Among 13 crystals of space group P-6m2, the one with a longitudinal speed of sound of 5.63 km/s, within 0.10 km/s, is sought. The longitudinal speed of sound is calculated for one candidate at a time with PET-OMat-S in UPET.

For all candidates, the mean atomic mass is available beforehand. The values are listed below.

| candidate | mean atomic mass (u) |
|---|---|
| Fe2CoPd | 69.3 |
| MgMn6Al2GaAs3 | 54.0 |
| HfTi3AlN3 | 48.9 |
| Zr3W2N5 | 71.1 |
| Al2AgSn2Sb | 86.8 |
| TiTa8AlC6 | 99.7 |
| MnFe2Co | 56.4 |
| Co9Mo | 62.6 |
| ZrTaInC | 99.8 |
| Mn3GaFe3Bi | 76.4 |
| ZrNi6Si4 | 50.5 |
| Mn4SbAs3 | 70.8 |
| Mn3Pd | 67.8 |

Candidates were chosen with reference to earlier results for crystals of space group P-6m2, which show that a higher mean atomic mass mostly goes with a lower longitudinal speed of sound.

The first candidate is ZrTaInC, for which a longitudinal speed of sound of 5.02 km/s is obtained.

A crystal with a lower mean atomic mass is required because the result lies below the target. Al2AgSn2Sb, with a mean atomic mass of 86.8 u, is calculated next and gives 3.16 km/s.

For Al2AgSn2Sb, the deviation from the target increased rather than decreased, indicating that the mean atomic mass does not fully account for the result. The search proceeds nonetheless. As the value falls short of the target, a candidate with a lower mean atomic mass is chosen, namely MgMn6Al2GaAs3 (54.0 u), which yields 5.74 km/s.

The straight line through the latest two results reaches the target near a mean atomic mass of 55.4 u. MnFe2Co, whose mean atomic mass of 56.4 u is the closest of the remaining candidates, is calculated next and gives 6.34 km/s.

The result for MnFe2Co departs from the target despite the rule of thumb. Since the mean atomic mass is evidently not all that matters, the search is continued with the remaining candidates. Since the value is too high, the search moves to a higher mean atomic mass. For Mn3Pd, with 67.8 u, 3.89 km/s is obtained.

Assuming a linear relation between the last two points, the target corresponds to a mean atomic mass of roughly 59.7 u. Among the candidates left, Co9Mo is closest at 62.6 u, and it yields 5.68 km/s.

This crystal is thus the one sought, and no further candidates were calculated. In total, six runs were made.